**Choice of pressure for a target volume per atom in ZnSnO2 (P4mm)**

We look for the pressure at which ZnSnO2 (P4mm) has a volume per atom of 14.215 Å³, within 0.100 Å³. The runs use r2SCAN+rVV10 in the unnamed plane-wave code. The set of settings for which results can be obtained is limited to 0, 1.5, 3, 4.5 and 6 GPa.

A first calculation at 0 GPa returns 16.668 Å³. The current result is too high. It is known that pressure lowers the volume per atom. The search therefore moves to 3 GPa, which yields 15.135 Å³. Fitting a straight line to the last two runs gives roughly 4.8 GPa. The closest setting is 4.5 GPa, where the value is 14.664 Å³. A straight line through the last two runs reaches the target at about 5.9 GPa. The nearest available setting is 6 GPa, which gives 14.278 Å³. This meets the target: at 6 GPa, the value is 14.278 Å³. The search took four runs.

The following table gives all runs in chronological order.

```
pressure (GPa),volume per atom (Å³)
0,16.668
3,15.135
4.5,14.664
6,14.278
```